Search among crystals that contain zirconium for a given Debye temperature

Using PET-OMat-S in UPET, candidates from 11 crystals that contain zirconium are calculated one after another to find a Debye temperature of 524.3 K, within 10.0 K.

The table below lists the volume per atom for each candidate, taken from earlier calculations.

| candidate | structure | volume per atom (Å³) |
|---|---|---|
| Zr3Hf2NbN6 | P3m1 | 11.77 |
| Zr2TiPtSi4 | Pm | 16.29 |
| Zr3Ti3SiGe2 | P-62m | 18.06 |
| ZrCr4Mo3N8 | Cm | 9.50 |
| SrZrBi2 | R-3m | 32.48 |
| Zr2Nb3N5 | I4/mmm | 11.50 |
| Zr2TaSi2 | P4/mbm | 17.72 |
| ZrHf2N2 | R3m | 14.17 |
| ZrAl2 | cubic Laves | 17.75 |
| Zr3WO8 | P1 | 11.96 |
| ZrCoGe2 | Pmc2_1 | 16.45 |

In earlier results for crystals that contain zirconium, the Debye temperature is mostly lower where the volume per atom is larger. This is used to choose the next candidate.

For Zr3Hf2NbN6, the first candidate, the Debye temperature comes out as 558.9 K. With the result too high, ZrHf2N2 is chosen for its larger volume per atom of 14.17 Å³. It yields 421.9 K. Linear estimation from the last two results suggests a volume per atom of about 12.38 Å³. With 11.96 Å³, Zr3WO8 is the nearest candidate left. It yields 527.2 K. With this result, the crystal sought has been found.